# Finding the share of La replaced by Y that gives La3NbO7 (Cmcm) the right lattice parameter b

To settle which share of La replaced by Y yields a lattice parameter b of 7.367 Å for La3NbO7 (Cmcm), within 0.010 Å, a series of SevenNet-0+D3(BJ) calculations was run in SevenNet. Runs are available at 0, 33.3, 66.7, 83.3 and 100 % and at no other settings.

A first calculation at 0 % yields 7.524 Å.

The search began at the edge of the range, where the result turned out too high. That narrowed the options to settings on one side only, and the following run, with 66.7 %, gives 7.426 Å.

That moved in the right direction without quite getting there, and a run further on at 100 % gives 7.307 Å.

Fitting a straight line to the last two points puts the target near 83 %. At 83.3 %, the nearest setting available, the result is 7.372 Å.

With that, the target of 7.367 Å is met within the tolerance, and four runs turned out to be enough.